### What pressure gives W2SeS3 (Cm) the minimum direct gap we want?

We want the pressure at which W2SeS3 (Cm) has a minimum direct gap of 1.927 eV, to within 0.008 eV, and we find it with GFN1-xTB calculations in tblite. Results can be obtained for 0, 1, 2, 3 and 4 GPa and nothing in between.

To begin with, a run at 0 GPa gives 1.980 eV. The opening run sat at one end of the range of settings, and its value was too high. With only one direction left to explore, we move to 1 GPa, which produces 1.932 eV. With this result inside the tolerance, the search is complete after two runs.